This section determines the share of Ir replaced by Rh at which the shear modulus of Ir (fcc) reaches 207.93 GPa, within 4.00 GPa. The answer is obtained from PET-OMAD-S calculations in UPET. The available runs are restricted to the settings 0, 25, 50, 75 and 100 %.

The initial run is made at 100 % and gives 177.85 GPa.
Because the initial run was made at the extreme setting and its value was too low, the search could continue in one direction only. At 50 % the value is 216.65 GPa.
The target lies between the results at 50 % and 100 %, so the next run is at 75 %, between the two. It gives 196.12 GPa.
No available setting reproduces the target of 207.93 GPa within the tolerance. It lies between the results for the neighbouring settings 50 % and 75 %, of which 50 % is closer, with 216.65 GPa. Linear interpolation between the two gives about 61 %.